# The volume per atom of crystals that contain ruthenium and the closest match to a target

Among 12 crystals that contain ruthenium, which one reaches a volume per atom of 17.035 Å³ within 0.400 Å³? MACE-MPA-0 calculations in MACE test one candidate at a time. The mean atomic mass of each candidate is already known:

```
candidate       structure  mean atomic mass (u)
Hf2CoRu3Si4          C222                  83.1
RuPbS4               Cmmm                  72.8
AgRuSO                R3m                  64.2
La4Mn3RuSi4          Pmm2                  77.8
RuWSi        half-Heusler                 104.3
ScPdRu               Imma                  84.1
MgRuO3                R3c                  34.7
RhRuO4             P2_1/c                  44.7
Nb3Co3Ru5Mo          Pmm2                  88.1
IrRuSi2            Pmn2_1                  87.4
TiTaCo5Ru            Pmm2                  78.1
Cr2AuRuO4            C2/m                  58.3
```

The search is guided by a trend seen in earlier results for crystals that contain ruthenium: where the mean atomic mass is higher, the volume per atom is mostly larger as well.

1. The calculation for IrRuSi2 comes first and yields 14.004 Å³.
2. Too low, so the search moves to a higher mean atomic mass. The choice is RuWSi, with 104.3 u, which gives 16.710 Å³.

This crystal meets the target of 17.035 Å³ within the tolerance and is the one that was looked for.